# Strain along [111] under uniaxial stress required for a given transverse strain in Mg2Si (antifluorite)

The search determines the strain along [111] under uniaxial stress at which the transverse strain of Mg2Si (antifluorite) reaches 0.411 % to within 0.040 %, using rSCAN calculations in VASP 6.6.1. The computed data cover only the settings -2.4, -1.2, +1.2 and +2.4 %.

At +1.2 % the result is -0.193 %. It is known that a crystal that is stretched in one direction usually shrinks across it. As the value obtained so far is too low, -2.4 % is chosen next and yields 0.415 %. As this lies within the tolerance, no further runs are needed. The search took two runs.